The aim is to find the biaxial strain in the (001) plane at which the volume per atom of Ge5C3 (Cm) reaches 15.061 Å³, to within 0.040 Å³. This is answered with PET-MAD-S 1.6 calculations in UPET 0.3.1. Only the settings -1.5, 0, +1.5 and +3 % are available for these runs.

Starting at 0 % yields 14.496 Å³.

The value so far is too low. Since stretching a crystal usually gives it more volume, the next setting lies on the side this indicates, and +3 % gives 15.060 Å³.

The result is within tolerance, which concludes the search.